**Search for a specified elastic constant C11 among crystals that contain fluorine**

Among 9 crystals that contain fluorine, a crystal with an elastic constant C11 of 131.73 GPa within 5.00 GPa is sought. The elastic constant C11 is obtained for one candidate after another from HSE06 calculations in the unnamed code. Values of the mean nearest-neighbour distance from earlier calculations are available for all candidates and are tabulated below.

| candidate | mean nearest-neighbour distance (Å) |
|---|---|
| CaMnF6 (Fm-3m) | 1.8551 |
| MgMnF6 (Fm-3m) | 1.8185 |
| MnZnF6 (Fm-3m) | 1.8260 |
| CoPtF6 (R-3) | 1.9468 |
| BaMnF6 (Fm-3m) | 1.8992 |
| SrNiF6 (R-3m) | 1.8772 |
| SrMnF6 (Fm-3m) | 1.8760 |
| CaSiF6 (Fm-3m) | 1.7597 |
| MgHfF6 (R-3) | 1.9891 |

Among crystals that contain fluorine, a larger mean nearest-neighbour distance has in earlier results mostly gone with a lower elastic constant C11. The choice of candidates is guided accordingly.

A first calculation, for CaMnF6, gives 155.22 GPa.

The result lies above the target, so SrNiF6 is taken next because of its larger mean nearest-neighbour distance of 1.8772 Å. It gives 69.10 GPa.

From a straight line through the previous two results, the target should lie at a mean nearest-neighbour distance of about 1.8611 Å. The nearest remaining crystal, SrMnF6 at 1.8760 Å, gives 132.76 GPa.

The crystal sought has thus been found after three runs.